The aim was to find which of 14 crystals of three elements had a density of 6.166 g/cm³, within 0.300 g/cm³. The density was calculated for one candidate at a time with EAM in LAMMPS 22 Jul 2025. The candidates and their known mean atomic masses are listed below.

```json
[
  {"candidate": "Fe3Pd2Pt", "structure": "P4/mmm", "mean atomic mass (u)": 96},
  {"candidate": "TaWMo", "structure": "Cmmm", "mean atomic mass (u)": 154},
  {"candidate": "Co2NiPd", "structure": "R-3m", "mean atomic mass (u)": 71},
  {"candidate": "FeCoPt2", "structure": "R-3m", "mean atomic mass (u)": 126},
  {"candidate": "FeCuPt2", "structure": "Pmmm", "mean atomic mass (u)": 127},
  {"candidate": "CoNiPt4", "structure": "P4/mmm", "mean atomic mass (u)": 150},
  {"candidate": "Fe3Ni3Pt2", "structure": "Pmmm", "mean atomic mass (u)": 92},
  {"candidate": "Fe2CoPt", "structure": "Pmm2", "mean atomic mass (u)": 91},
  {"candidate": "Co2Ni5Pt", "structure": "P4/mmm", "mean atomic mass (u)": 76},
  {"candidate": "AlCoNi", "structure": "half-Heusler", "mean atomic mass (u)": 48},
  {"candidate": "TiTaMo4", "structure": "P2/m", "mean atomic mass (u)": 102},
  {"candidate": "Co2NiCu2", "structure": "Immm", "mean atomic mass (u)": 61},
  {"candidate": "Ta2WMo", "structure": "Immm", "mean atomic mass (u)": 160},
  {"candidate": "AlAuPd6", "structure": "P4/mmm", "mean atomic mass (u)": 108}
]
```

The choice of candidates followed a trend seen in earlier results for crystals of three elements: where the mean atomic mass was higher, the density was mostly higher as well.

First, Fe3Ni3Pt2 was calculated. Its density came out as 13.062 g/cm³.

The result lay above the target. The next candidate, AlCoNi, had a lower mean atomic mass (48 u) and gave 6.024 g/cm³.

With this result inside the tolerance, the crystal was identified and no further candidates were examined. The search used two runs.